The aim is to find, among 13 sheets that contain selenium, a crystal whose effective hole mass is 2.70 mₑ within 0.10 mₑ. We use LDA in SIESTA and calculate one candidate at a time. The minimum direct gap of each candidate is known from previous calculations and is given in the table.

| candidate | form | minimum direct gap (eV) |
|---|---|---|
| PtSnSe2S2 | 2 layers | 1.0 |
| Zr3TeSeS4 | single layer | 1.0 |
| ZrHfSe4 | single layer | 0.4 |
| MoSe2 | single layer | 1.6 |
| GeSe | single layer | 1.0 |
| Al2SeS | single layer | 2.6 |
| HfPtSe3S | 2 layers | 0.5 |
| In2SeS | 3 layers | 1.0 |
| In4Te2SeS | single layer | 1.5 |
| Ga2SeS | 2 layers | 1.8 |
| WSe2 | 2 layers | 1.7 |
| HfSeS | 3 layers | 1.2 |
| Hf3TeSeS4 | single layer | 1.2 |

In earlier results for sheets that contain selenium, a larger minimum direct gap usually came with a larger effective hole mass. The search makes use of this.

The search begins with ZrHfSe4. Its calculated effective hole mass is 0.15 mₑ.

That falls short. A crystal with a larger minimum direct gap is next, namely Ga2SeS at 1.8 eV, giving 2.68 mₑ.

This crystal is the one we were looking for.